The maximum zone-centre phonon frequency without LO shift of crystals of space group P-6m2 and a search for a chosen value

The task is to pick, from 12 crystals of space group P-6m2, one with a maximum zone-centre phonon frequency without LO shift of 261.1 cm⁻¹, allowing 20.0 cm⁻¹ either way. The maximum zone-centre phonon frequency without LO shift of each candidate is calculated with SevenNet-l3i5 in SevenNet, one at a time.

Before starting, it helps to look at the mean nearest-neighbour distance of the candidates, which earlier calculations have already provided.

```json
[
  {"candidate": "RbZnCO3F", "mean nearest-neighbour distance (Å)": 1.759},
  {"candidate": "Na6GeO", "mean nearest-neighbour distance (Å)": 2.692},
  {"candidate": "RbYMn2O6", "mean nearest-neighbour distance (Å)": 2.097},
  {"candidate": "Sc2AlInO6", "mean nearest-neighbour distance (Å)": 2.015},
  {"candidate": "Co3Cu5", "mean nearest-neighbour distance (Å)": 2.301},
  {"candidate": "Sc2CoGeN4", "mean nearest-neighbour distance (Å)": 1.989},
  {"candidate": "CrW2N3", "mean nearest-neighbour distance (Å)": 2.140},
  {"candidate": "Zr2Ta3NbN6", "mean nearest-neighbour distance (Å)": 2.217},
  {"candidate": "EuAl9PdRh", "mean nearest-neighbour distance (Å)": 2.616},
  {"candidate": "ZnAl2PbO6", "mean nearest-neighbour distance (Å)": 2.038},
  {"candidate": "Hf2Ta3NbN6", "mean nearest-neighbour distance (Å)": 2.223},
  {"candidate": "Zr3Ta2C5", "mean nearest-neighbour distance (Å)": 2.325}
]
```

A useful guide here comes from earlier results for crystals of space group P-6m2. In these, a larger mean nearest-neighbour distance is mostly found together with a lower maximum zone-centre phonon frequency without LO shift, and we chose candidates accordingly.

The first candidate is ZnAl2PbO6, and its maximum zone-centre phonon frequency without LO shift comes out as 700.8 cm⁻¹. This is too high, so we next take a crystal with a larger mean nearest-neighbour distance: Zr3Ta2C5, whose mean nearest-neighbour distance is 2.325 Å. It gives 709.2 cm⁻¹. The result for Zr3Ta2C5 moved away from the target, against the rule of thumb. So the mean nearest-neighbour distance is not all that counts, and we continue the search. We need to bring the value down, so the next crystal should have a larger mean nearest-neighbour distance. We pick Na6GeO (2.692 Å) and get 261.8 cm⁻¹. With this result the crystal meets the requirement, and the search stops.